We searched 10 crystals of three elements for a density of 5.10 g/cm³ (tolerance 0.20 g/cm³), calculating one candidate after another with rev-vdW-DF2 in VASP 6.6.1. The table lists the known mean atomic mass of every candidate.

```
candidate         mean atomic mass (u)
Si7PbC4 (P3m1)                      38
AlBAs2 (Pmm2)                       47
WMoTe4 (P3m1)                      132
B2SbN (C2/m)                        39
Pt2MoSe6 (P-3m1)                   107
Ge3SnSe4 (Cc)                       82
Ba2Cu2O3 (C2/m)                     64
Hf2NbTe6 (P-31m)                   135
Ge2PbC3 (P3m1)                      65
PtWS4 (P2/m)                        85
```

Earlier results for crystals of three elements suggest that the density is mostly higher where the mean atomic mass is higher, and the search uses this as a guide.

Starting with Pt2MoSe6, we obtain 8.42 g/cm³. Too high. A lower mean atomic mass should help, so B2SbN (39 u) comes next, giving 5.06 g/cm³. That identifies the crystal sought, and no further candidates are needed.